# Change in volume per atom across a set of zirconium-doped crystals that contain oxygen

Which of 13 zirconium-doped crystals that contain oxygen has a change in volume per atom of -0.682 %, within 0.100 %? The change in volume per atom is calculated with r2SCAN in the unnamed code, one candidate at a time.

For each candidate, the distance to the site's neighbours from earlier calculations is given in the table.

```
candidate   crystal structure                      defect  mean distance to neighbours (Å)
Y2Si2O7                P2_1/m  Zr-doped, cell of 44 atoms                            2.304
TaNO                   P2_1/c  Zr-doped, cell of 24 atoms                            2.177
GaIn3O6                    R3  Zr-doped, cell of 40 atoms                            2.126
Sc3GaO6                   R-3  Zr-doped, cell of 40 atoms                            2.116
Sc3Zn2InO8                 Cm  Zr-doped, cell of 28 atoms                            2.030
TiNbO4                  I-4m2  Zr-doped, cell of 30 atoms                            2.089
ScAlGaInO6                 R3  Zr-doped, cell of 40 atoms                            2.130
HfTiO4                 Pmc2_1  Zr-doped, cell of 24 atoms                            2.028
Ba2TiRuO6               Fm-3m  Zr-doped, cell of 40 atoms                            2.065
AlGaIn2O6               P-6m2  Zr-doped, cell of 30 atoms                            2.148
ScInCdO4                  R3m  Zr-doped, cell of 28 atoms                            2.184
SrTiO3                 I4/mcm  Zr-doped, cell of 40 atoms                            2.594
Nb2O5                    C2/c  Zr-doped, cell of 28 atoms                            2.100
```

Among zirconium-doped crystals that contain oxygen, a larger distance to the site's neighbours has mostly gone with a smaller change in volume per atom in earlier results, and the search uses this as a guide.

A first calculation for Zr-doped GaIn3O6 gives 1.088 %. This lies above the target. With its larger distance to the site's neighbours of 2.304 Å, Zr-doped Y2Si2O7 is calculated next and gives -0.670 %. The crystal matches the target value -0.682 % within the tolerance, which ends the search.